Which of 14 crystals of three elements has a Debye temperature of 623.1 K, to within 30.0 K? The Debye temperature is calculated with PET-MAD-S 1.6 in UPET, one candidate at a time. The mean atomic mass of each candidate is already known and is given in the table below.

<table>
<tr><th>candidate</th><th>structure</th><th>mean atomic mass (u)</th></tr>
<tr><td>TaCu3S4</td><td>I-42m</td><td>62.48</td></tr>
<tr><td>CuAu3Si4</td><td>P2/m</td><td>95.85</td></tr>
<tr><td>TiSiN2</td><td>R-3m</td><td>25.99</td></tr>
<tr><td>Hf2Ta3C5</td><td>I4/mmm</td><td>95.99</td></tr>
<tr><td>Nb5VSn2</td><td>P-4m2</td><td>94.11</td></tr>
<tr><td>RbSrBi</td><td>Imm2</td><td>127.36</td></tr>
<tr><td>Hf5GeN8</td><td>Pm</td><td>76.94</td></tr>
<tr><td>Ti3TaSi4</td><td>Pmmm</td><td>54.61</td></tr>
<tr><td>Ta2NbRu3</td><td>P4/mmm</td><td>126.34</td></tr>
<tr><td>Ag4PbP10</td><td>R3m</td><td>63.23</td></tr>
<tr><td>GaAlN2</td><td>Pmn2_1</td><td>31.18</td></tr>
<tr><td>Sc3GaN4</td><td>I4/mmm</td><td>32.58</td></tr>
<tr><td>Cu4AgSn</td><td>F-43m</td><td>80.13</td></tr>
<tr><td>Ag2SnBi</td><td>P-6m2</td><td>135.86</td></tr>
</table>

For crystals of three elements, earlier results indicate that the Debye temperature is mostly lower where the mean atomic mass is higher. We let this steer the search.

1. The search opens with Ag4PbP10, which gives 270.8 K.
2. The result is below the target. The next candidate should have a lower mean atomic mass, and TiSiN2, at 25.99 u, gives 1044.2 K.
3. A straight line through the last two results puts the target at a mean atomic mass of about 46.27 u. Of the candidates left, Ti3TaSi4 (54.61 u) comes nearest, and it gives 434.3 K.
4. From a linear estimate, a mean atomic mass of about 45.75 u should hit the target. Of the remaining crystals, Sc3GaN4 is closest at 32.58 u, and its result is 805.0 K.

The search closes without a result. Both the rule used to choose candidates and the values computed so far point to a mean atomic mass in the interval from 32.58 u to 54.61 u, and no candidate left untested lies in it. Of the crystals examined, Sc3GaN4 came closest, at 805.0 K.